Goal: a minimum direct gap of 1.196 eV, within 0.100 eV, among 13 crystals that contain germanium. Method: PBEsol in SIESTA, applied to one candidate after another. Structure relaxation was done separately, with r2SCAN. The mean atomic mass is available for all candidates:

| candidate | structure | mean atomic mass (u) |
|---|---|---|
| ZrHfGe2O8 | I-4 | 45.2 |
| Si3Ge2SnN8 | Cc | 32.9 |
| SiGe | wurtzite | 50.4 |
| La2SiGeO7 | Cm | 44.6 |
| Ba2GeO4 | I4/mmm | 58.8 |
| SiGe2SnO8 | Pmmm | 35.0 |
| Si2GeO6 | C222 | 25.0 |
| Ti4NiPt3Ge4 | R3m | 93.8 |
| GeSnO4 | R-3m | 42.6 |
| ZnGeN2 | Pna2_1 | 41.5 |
| ZrSiGeO6 | P2 | 32.0 |
| SiGe3O8 | Pmmm | 31.2 |
| SiGePbO6 | P2 | 44.9 |

Earlier results on crystals that contain germanium help here. Where the mean atomic mass is higher, the minimum direct gap is mostly smaller. The next candidate is chosen on this basis.

Starting with SiGe3O8, we obtain 2.183 eV. The result is too high. GeSnO4 has a higher mean atomic mass, namely 42.6 u. It comes out at 1.780 eV. Drawing a straight line through the last two results gives about 59.1 u for the mean atomic mass. Of those left, Ba2GeO4 (58.8 u) is nearest: 2.776 eV. This goes against the rule of thumb: Ba2GeO4 lies further from the target. The mean atomic mass alone does not decide the outcome. We go on. We are above the target. We pick a crystal with a higher mean atomic mass. That is Ti4NiPt3Ge4, with 93.8 u, and it gives 1.219 eV. This is the crystal we were looking for. Its result matches the target, 1.196 eV.